# Searching among crystals that contain aluminium for a crystal with a chosen formation energy

Calculations at the HSE06 level in VASP 6.6.1 are used here to find, one by one, which of 12 crystals that contain aluminium has a formation energy of −2.0023 eV/atom, within 0.1000 eV/atom.

From earlier calculations, mean nearest-neighbour distance is already known for each candidate:

```
candidate,mean nearest-neighbour distance (Å)
LaYAl2O6 (P-3m1),1.9407
Al3Ga2InAs6 (P3m1),2.4734
AlCdAsSe (R3m),2.4847
AlGaAg2O4 (P-6m2),1.9961
AlAgO2 (P6_3/mmc),1.9661
LaAlCu2O4 (C2/m),1.9020
AlIn6Sb7 (R3),2.7750
Al3GaSb3P (R3m),2.5160
Mg2Al3GaO8 (R-3m),1.9272
AlGa2Ag3S6 (P31c),2.4199
Al4CSN2 (I-42m),1.9721
Nb6AlIn (Pm-3),2.5860
```

In earlier results for crystals that contain aluminium, mean nearest-neighbour distance and formation energy mostly rise together: a larger mean nearest-neighbour distance goes with a higher formation energy. This guides the choice.

The search begins with AlIn6Sb7, which gives −0.2346 eV/atom. Since the result is too high, AlGa2Ag3S6 is chosen next for its smaller mean nearest-neighbour distance of 2.4199 Å, and it gives −0.5801 eV/atom. Since the result is above the target, Al4CSN2 is chosen next for its smaller mean nearest-neighbour distance of 1.9721 Å. Its result is −0.9663 eV/atom. Too high. Next is LaAlCu2O4, whose mean nearest-neighbour distance of 1.9020 Å is smaller, with a result of −2.1448 eV/atom. Joining the last two results by a straight line gives a mean nearest-neighbour distance of about 1.9105 Å. Mg2Al3GaO8, with 1.9272 Å, is nearest among those left and yields −2.9231 eV/atom. Against the rule of thumb, Mg2Al3GaO8 lands further from the target, which shows that mean nearest-neighbour distance alone does not decide. The search continues. Since the result is too low, AlAgO2 is chosen next for its larger mean nearest-neighbour distance of 1.9661 Å, and it gives −2.0659 eV/atom. Being within the tolerance, this crystal concludes the search.